We look among 12 crystals that contain vanadium for one with a formation energy of 0.43 eV/atom, within 0.10 eV/atom. Each candidate is calculated separately with PBE in VASP.

Earlier calculations give the volume per atom of each candidate, as listed in the table below.

\begin{tabular}{lr}
\hline
candidate & volume per atom (Å³) \\
\hline
VNiPt2 (P2\_1/m) & 13.8 \\
Mg6VMn6 (C222) & 16.9 \\
TaVO4 (Cmc2\_1) & 12.2 \\
Ba2VSnO6 (P4/mmm) & 13.5 \\
TiNbVCo9 (P4mm) & 11.4 \\
LiVC2O6 (R32) & 10.1 \\
Sm6V2Ga (Immm) & 27.4 \\
VWC (Pmn2\_1) & 11.8 \\
V4PdAs (P4/mcc) & 14.5 \\
Ho9VRe3Pb (P6\_3/mmc) & 24.9 \\
VCo2MoSi2 (Fmm2) & 14.0 \\
Zr2V3N5 (R-3m) & 10.1 \\
\hline
\end{tabular}

Among crystals that contain vanadium, a larger volume per atom has so far mostly gone with a higher formation energy. This guides the choice of the next candidate. For V4PdAs, the first crystal we calculate, the formation energy is -0.06 eV/atom. As the value falls short of the target, the next candidate is chosen with a larger volume per atom. This is Mg6VMn6 (16.9 Å³), which yields 0.37 eV/atom. So this is the crystal we were looking for.